For CdSbS2Br (C2/m), the strain along [100] under uniaxial stress is sought at which its minimum optical phonon frequency comes to 30.0 cm⁻¹, within 0.4 cm⁻¹, by means of r2SCAN calculations performed with the unnamed code. Calculations are available only at -3, -1.5, 0, +1.5 and +3 %, so the answer can be given only in terms of these settings.

At 0 %, the initial run produces 29.2 cm⁻¹. With the value too low and only one point available, it is unclear which way the setting should move, so a further run is made at +1.5 %, where the result is 31.1 cm⁻¹. The search ends without a setting that meets the tolerance. The target of 30.0 cm⁻¹ lies between the results at the neighbouring settings 0 % and +1.5 %, yet neither comes close enough, the nearer being 0 % with 29.2 cm⁻¹. A straight line between the two results would reach the target at about +0.6 %.